# Finding the biaxial strain in the plane normal to [001] that gives ZnSnO3 (R3c) a chosen energy above the undeformed crystal

For ZnSnO3 (R3c), the energy above the undeformed crystal should reach 5.6 meV/atom, within 0.8 meV/atom. The biaxial strain in the plane normal to [001] needed is found with PBE in the unnamed code. Calculations are available only at -4.43, -1.77, -1.52 and −0.96 %.

At −1.77 %, the first run gives 7.6 meV/atom.

The value so far is too high. Since the energy rises as the crystal is deformed further, the next setting is −1.52 %, which gives 5.6 meV/atom. This is within the tolerance, so the search ends after two runs.